To see where the band gap of ZnSiAs2 (I-42d) comes to 1.51 eV within 0.04 eV, I varied the biaxial strain in the (110) plane and calculated each case with HSEsol in VASP. All structures had been relaxed with HSE06 first, and I used them as they were. Of all the settings, only -3.6, -2.4, -1.2 and 0 % are open to me for runs.

Starting at 0 %, I got a value of 1.73 eV.

The value from my first run was too high, and that run had used the last setting available in that direction. That left one side only, so I tried -2.4 % and got 1.41 eV.

From a linear estimate based on the last two results, the target should lie near -1.6 %. I ran the closest available setting, -1.2 %, and got 1.60 eV.

I ended without a setting that works. -2.4 % and -1.2 % are adjacent settings whose results bracket 1.51 eV, yet both miss the tolerance. -1.2 % comes closest at 1.60 eV, and interpolating linearly puts the target near -1.8 %.